**A search for a set maximum atomic spin moment across crystals that contain manganese**

We search 12 crystals that contain manganese for a maximum atomic spin moment of 2.78 μB within 0.10 μB, running revPBE in GPAW 26.7.0 on one candidate after another. These calculations use structures previously relaxed with PBE. Earlier calculations give the density of states near the Fermi level of each candidate, as listed below.

<table>
<tr><th>candidate</th><th>structure</th><th>DOS within 0.2 eV of the Fermi level (states/eV per atom)</th></tr>
<tr><td>MnCo2Pd</td><td>P4mm</td><td>0.695</td></tr>
<tr><td>MnCoPd2</td><td>Pmmm</td><td>0.805</td></tr>
<tr><td>MnFeCo2</td><td>Cmm2</td><td>1.268</td></tr>
<tr><td>Mn6GeSn</td><td>P4/mmm</td><td>1.054</td></tr>
<tr><td>MnCo2RuPb2</td><td>P-3m1</td><td>0.552</td></tr>
<tr><td>MnWO4</td><td>Cmmm</td><td>0.283</td></tr>
<tr><td>MnCrP2</td><td>P-3m1</td><td>0.609</td></tr>
<tr><td>Mn2NiAuBi2</td><td>R3m</td><td>0.226</td></tr>
<tr><td>Mn2NiAuSb2</td><td>R3m</td><td>0.226</td></tr>
<tr><td>Mn2NiAuPb2</td><td>R3m</td><td>0.480</td></tr>
<tr><td>Mn3AlC</td><td>Pm-3m</td><td>0.739</td></tr>
<tr><td>Mn3FeSi4</td><td>R3</td><td>0.701</td></tr>
</table>

Earlier results for crystals that contain manganese show that a higher density of states near the Fermi level mostly goes with a smaller maximum atomic spin moment. This guides the choice of the next candidate.

1. The first calculation, for MnCo2RuPb2, returns a maximum atomic spin moment of 3.38 μB.
2. Too high. The next choice is Mn3AlC, with a higher density of states near the Fermi level of 0.739 states/eV per atom, and it returns 1.34 μB.
3. Fitting a straight line to the last two points gives a density of states near the Fermi level of roughly 0.607 states/eV per atom. Of the remaining crystals, MnCrP2 comes closest at 0.609 states/eV per atom. It yields 1.61 μB.

The search ends without a match. The results so far and the search rule put the wanted crystal at a density of states near the Fermi level between 0.552 states/eV per atom and 0.609 states/eV per atom, but no untried candidate falls in that range. The closest result belongs to MnCo2RuPb2, at 3.38 μB.